**Finding the biaxial strain in the (0001) plane that gives BaMg2P2 (P-3m1) a set minimum direct gap**

We sought the biaxial strain in the (0001) plane at which the minimum direct gap of BaMg2P2 (P-3m1) reached 2.123 eV to within 0.004 eV, using r2SCAN calculations in Quantum ESPRESSO. All structures had first been relaxed with PBEsol. The search was limited to the settings for which runs were possible, namely 0, +0.75, +1.5 and +2.25 %.

A first run at +2.25 % gave 2.213 eV. Because the first run, at an extreme setting, already gave a value that was too high, the search could only move in one direction. +0.75 % came next and gave 2.155 eV. From a straight line through the last two points, the target lay at about -0.08 %. The run at 0 %, the nearest setting, gave 2.125 eV. This met the target of 2.123 eV within the tolerance after three runs in total.